Minimum direct gap of SiC3 (P-4m2) as a function of biaxial strain in the (001) plane: locating a target value

The question addressed here is which biaxial strain in the (001) plane gives SiC3 (P-4m2) a minimum direct gap of 3.19 eV, to within 0.02 eV. Runs are carried out with GFN1-xTB in tblite. Calculations can be run only at the following settings: -2, -1, 0, +1 and +2 %.

Starting at +2 % yields 3.09 eV. Next is 0 %, which gives 3.26 eV. It was chosen because the first run, at an extreme of the range, gave a value below the target, so only one side of the range was left to search.

Fitting a straight line to the last two results puts the target at roughly +0.8 %. The closest setting that can be used is +1 %, and it gives 3.18 eV. The target is reached to within tolerance, and the search ends.